The task was to find, by calculation with PBE in CP2K 2026.2, the share of Si replaced by Ge at which Si (diamond) has a shear modulus of 59.6 GPa within 1.0 GPa. I should say that runs are possible at 0, 37.5, 62.5, 75 and 100 % and at nothing in between.

At 62.5 %, the first calculation gave 54.2 GPa. This is below the target, but a single run doesn't show which way to move. A second run at 75 % gave 51.2 GPa. A straight line through the last two runs reaches the target at about 40 %. The nearest setting available is 37.5 %, which gave 59.1 GPa. This result is close enough to 59.6 GPa, so no further runs are needed. The search took three runs in total.